For KBrO3 (R3m), the biaxial strain in the (0001) plane is sought at which the mean nearest-neighbour distance equals 1.9452 Å within a tolerance of 0.0005 Å. The calculations are done with PBE+D3 in GPAW. A run may be performed at each of the settings -3, -2, -1 and 0 %, but at no other setting.

The initial calculation at 0 % yields 1.9523 Å. With the value too high, the choice of the next setting follows from physics: stretching a crystal usually moves its atoms apart. The run at -2 % gives 1.9455 Å. The result agrees with the target of 1.9452 Å within the tolerance, so the search is complete after two runs.